Here the shear strain between [001] and [110] serves as the setting to be tuned. The goal is a band gap of 1.90 eV for ZnS (zinc blende), within 0.01 eV, as calculated with LDA in CP2K 2026.2. Each calculation must use one of the settings 0, +2.25, +4.5 and +6.75 %. Settings outside this list are not available.

The initial setting is +6.75 %. It gives 1.81 eV.
The first run was made at an extreme setting. Its result was too low. This left only the settings on one side as candidates. The next choice was +2.25 %, which gave 1.99 eV.
Following a straight line through the two latest results, the target should lie near +4.5 %. The run is made at +4.5 % and yields 1.91 eV.
This value is within the tolerance. The search ends after three runs.